A target minimum direct gap among crystals that contain gallium

This search runs through 12 crystals that contain gallium, one calculation at a time, until one has a minimum direct gap of 1.857 eV, within 0.080 eV. All calculations use TASK in VASP. These calculations start from structures that had already been relaxed, using r2SCAN rather than the method applied here.

To guide the choice, the table below gives the mean atomic mass of each candidate, which is known in advance.

\begin{tabular}{lr}
\hline
candidate & mean atomic mass (u) \\
\hline
GaIn4Sb2P3 (Imm2) & 86.5 \\
Ga7As3P4 (R3m) & 59.8 \\
YV2GaO8 (I-4) & 32.4 \\
Zn2GaCuTe4 (I-42m) & 96.8 \\
Ga2O3 (C2/m) & 37.5 \\
GaB2P3 (P3m1) & 30.7 \\
GaB2As3 (P3m1) & 52.7 \\
LiGaTe2 (P3m1) & 83.0 \\
Al5GaAs6 (P3m1) & 54.5 \\
GaN (P4\_2/mnm) & 41.9 \\
Al5GaSb6 (P3m1) & 77.9 \\
Sc2Ga2InN5 (C2/m) & 41.4 \\
\hline
\end{tabular}

Earlier results for crystals that contain gallium show that those with a higher mean atomic mass mostly have a smaller minimum direct gap. This trend guides the choice among the candidates. First in line is Al5GaSb6, with a result of 1.433 eV. Since the value falls short, the search moves to Ga7As3P4, whose mean atomic mass of 59.8 u is lower. It gives 1.853 eV. That result lies within the tolerance, which makes this crystal the one being sought. The search ends after two runs.